The question is which of 9 crystals that contain palladium has a volume per atom of 22.05 Å³, within 0.30 Å³. The volume per atom is calculated with r2SCAN in GPAW, one candidate at a time. The candidates and their known mean atomic masses are as follows.

| candidate | structure | mean atomic mass (u) |
|---|---|---|
| Al3Pd2 | P-3m1 | 58.8 |
| AuPdSnBi | P3m1 | 157.8 |
| In2Pd | I4/mmm | 112.0 |
| PdPtSi2 | P2_1/m | 89.4 |
| NiPdSiGe | Pmm2 | 66.5 |
| LiMg2Pd | Heusler | 40.5 |
| Zr3CoPd2Ge3 | Amm2 | 84.8 |
| TlAuPd2 | P4_2/mmc | 153.5 |
| AuPdSn8 | C222 | 125.3 |

Guide for the search: earlier results for crystals that contain palladium. In these, the volume per atom is mostly larger where the mean atomic mass is higher.

1. The first candidate is Al3Pd2. Its volume per atom comes out as 15.98 Å³.
2. Too low. The next pick is AuPdSn8, whose mean atomic mass is higher, at 125.3 u. It gives 24.72 Å³.
3. The last two results define a straight line. It reaches the target near a mean atomic mass of 105.0 u. In2Pd is the nearest candidate left, at 112.0 u. It gives 19.70 Å³.

After three runs, the search is closed without a result. By the guiding rule and the values obtained, the wanted crystal should have a mean atomic mass between 112.0 u and 125.3 u. No remaining candidate has a mean atomic mass in that range. The nearest value came from In2Pd, at 19.70 Å³.